Tuning the volume per atom of Y2O3 (R-3c) through the share of Y replaced by Ga

We want the share of Y replaced by Ga at which Y2O3 (R-3c) has a volume per atom of 11.71 Å³, give or take 0.20 Å³. To find it we run PBE calculations with CP2K. Keep in mind, though, that runs are possible at 0, 25, 50, 75 and 100 % and nowhere in between.

First we try 0 %. That gives 14.76 Å³.

The first run lay at the limit of the available settings, and its value is too high. Of the settings left, 50 % is taken next. The result is 11.83 Å³.

That is within the tolerance of the target, so the search stops here.